# Identifying one of the crystals that contain zinc with a specified formation energy

This entry records a search among 9 crystals that contain zinc for one with a formation energy of -0.7547 eV/atom, to within 0.0400 eV/atom. Candidates are calculated one after another using PBE in CP2K 2026.2. The mean nearest-neighbour distance of each candidate is known from earlier calculations and is listed below.

```
candidate          mean nearest-neighbour distance (Å)
Zn4Te2SeS (Pmm2)                                 2.496
ZnW6SiSe6 (P-6)                                  2.684
Zn5Te4S (R3m)                                    2.581
ZnPbSe2 (R-3m)                                   2.832
ZnAu (CsCl type)                                 2.759
Mg3ZnS4 (P-6m2)                                  2.474
Zn3CdTeSe3 (Pmm2)                                2.557
ZnSnO2 (Cm)                                      2.113
Nb2ZnCdO7 (C2)                                   1.917
```

The choice is guided by a trend seen in earlier results for crystals that contain zinc: where the mean nearest-neighbour distance is larger, the formation energy is mostly higher as well.

The first calculation, for ZnW6SiSe6, yielded -0.0034 eV/atom. As the value is too high, the search moved to a smaller mean nearest-neighbour distance, choosing Zn4Te2SeS (2.496 Å). The calculation gave -0.6004 eV/atom. The straight line through the two latest results met the target at a mean nearest-neighbour distance of about 2.447 Å, and Mg3ZnS4, at 2.474 Å, was the nearest candidate left. It gave -1.1504 eV/atom. After three runs, no crystal meeting the condition has been found. The results and the search rule together place the mean nearest-neighbour distance of the wanted crystal between 2.474 Å and 2.496 Å, a range that no remaining candidate occupies. Nearest to the target of -0.7547 eV/atom was Zn4Te2SeS, with -0.6004 eV/atom.